The question is which biaxial strain in the (001) plane gives Ta5Ge3 (I4/mcm) a volume per atom of 16.694 Å³, allowing a deviation of 0.020 Å³. I answer it with SIESTA, at the PBEsol level. Calculations can be done at -0.75, 0, +0.75 and +1.5 % and at no other settings.

The run at 0 % comes first and gives 16.400 Å³. Because stretching a crystal usually gives it more volume, a value that is too low tells me which side to search. I choose +1.5 % and obtain 16.683 Å³. This is within the tolerance, so I stop here.